This section describes how I searched for the biaxial strain in the (010) plane at which the volume per atom of InOF (Fddd) equals 13.291 Å³ within 0.010 Å³, with calculations at the PET-OMat-S level in UPET. Only -0.75, 0, +0.75 and +1.5 % can be used as settings.

I started at -0.75 %, which gives 13.089 Å³. At this point the result was too low. It is known that stretching a crystal usually gives it more volume, so the next run used 0 % and gave 13.188 Å³. A linear estimate from the last two points gives about +0.78 %, so I chose the nearest available setting, +0.75 %. This yields 13.286 Å³. This falls within the tolerance, which ends the search after three runs.